The question was at which strain along [1-100] under uniaxial stress the mean nearest-neighbour distance of CsGa7 (R-3m) reaches 2.6896 Å, to within 0.0010 Å. I've tried to answer it with PBEsol calculations in GPAW. Bear in mind that the only settings available for runs are -4.5, -3, -1.5 and 0 %.

I started at −1.5 %, which gave 2.7113 Å. Because stretching a crystal usually moves its atoms apart, a value that is too high tells you which side of the range to search. I therefore went to −3 % and got 2.7008 Å. Drawing a straight line through the last two results gives about −4.6 % for the target. The closest setting I could use was −4.5 %, and there the result was 2.6893 Å. That falls within the tolerance, so no further runs were needed.